Search over the biaxial strain in the (001) plane for a target maximum zone-centre phonon frequency without LO shift of GeO2 (rutile)

For GeO2 (rutile), the biaxial strain in the (001) plane giving a maximum zone-centre phonon frequency without LO shift of 762 cm⁻¹ (within 3 cm⁻¹) is determined by a series of PBE runs in VASP. Calculations are available for -2, -1, 0, +1 and +2 % only.

Starting at 0 %, a value of 786 cm⁻¹ is obtained. The value is too high. Since one run does not show which way to go, a second run is made at +1 %, giving 770 cm⁻¹. The last step went the right way but not far enough, so +2 %, further on, is tried next. It gives 755 cm⁻¹. The target of 762 cm⁻¹ falls between the results for +1 % and +2 %, which are adjacent settings, yet neither result is within the tolerance. +2 % comes closest, at 755 cm⁻¹. A straight line between the two results gives about +1.5 %.